At which biaxial strain in the (0001) plane does the density of Ti3C2 (R3m) reach 4.74 g/cm³, within 0.01 g/cm³? Calculations with GFN1-xTB in tblite 0.8.0 answer this. Calculations are available only at the following settings: 0, +1, +2 and +3 %.

We start at 0 % and obtain 4.80 g/cm³.

The value so far is too high. Since stretching a crystal usually lowers its density, the next setting should lie on the side this indicates, so we try +2 %. It gives 4.69 g/cm³.

From a straight line through the two most recent results, the target lies at about +1.1 %. So the next run is at +1 %, the nearest available setting. It gives 4.74 g/cm³.

With this, the target of 4.74 g/cm³ is met within the tolerance, and the search is complete.